The target is a mean nearest-neighbour distance of 2.7785 Å for V (bcc), within 0.0100 Å, and the setting to find is the share of V replaced by Ta. The runs used PET-OMAD-S in UPET. We can only run the calculations at 0, 25, 50, 75 and 100 %.

The first run, at 25 %, gives 2.6388 Å. Since the result is too low and a single run shows no direction, I ran 50 % next. It gives 2.7095 Å. From a straight line through the last two points, the target falls at about 74 %. At 75 %, the nearest setting, the result is 2.7818 Å. That is within the tolerance of the target, so the search ends here.